# The minimum direct gap of crystals of space group Cm: a search for a given value

Calculations with LDA in VASP 6.6.1 are performed on one candidate at a time to find which of 9 crystals of space group Cm has a minimum direct gap of 4.6 eV, within 0.1 eV. As a starting point, the mean nearest-neighbour distance of each candidate, as determined in earlier calculations, is shown below.

```
candidate	mean nearest-neighbour distance (Å)
YSc3InN5	2.21
WMoSeS3	2.40
Cs2Hg2Sb2SeS5	2.66
AlGa6InAs6P2	2.40
Sc4ZrHfSi2O14	1.81
Y3AlGaIn3N8	2.23
Cd4TeSe3	2.63
MgZnO2	1.95
AlGa2InP4	2.36
```

Among crystals of space group Cm, a larger mean nearest-neighbour distance has been found in earlier results to go mostly with a smaller minimum direct gap, and the selection was guided accordingly.

Calculation of YSc3InN5 as the first candidate yields 1.2 eV. The value is too low, and Sc4ZrHfSi2O14, having a smaller mean nearest-neighbour distance of 1.81 Å, is therefore examined. It gives 4.6 eV. The target of 4.6 eV is reached within the tolerance, and the search was completed after two runs with this crystal.